This entry seeks the share of Se replaced by S at which TaCu3Se4 (P-43m) has a band gap of 1.709 eV. A deviation of 0.010 eV is accepted. The runs use LDA in SIESTA 5.4.2. These calculations start from structures relaxed with r2SCAN. Each run must use one of the settings 0, 25, 50, 75 and 100 %.

The first run, at 100 %, gives 1.908 eV. The opening run used the extreme setting at one end. Its value lay above the target. The remaining candidates all lie on one side of it. Of these, 75 % comes next. It yields 1.807 eV. The last two runs define a straight line. It meets the target at about 51 %. At 50 %, the nearest setting, the value is 1.707 eV. This is close enough to the target. No further runs are needed.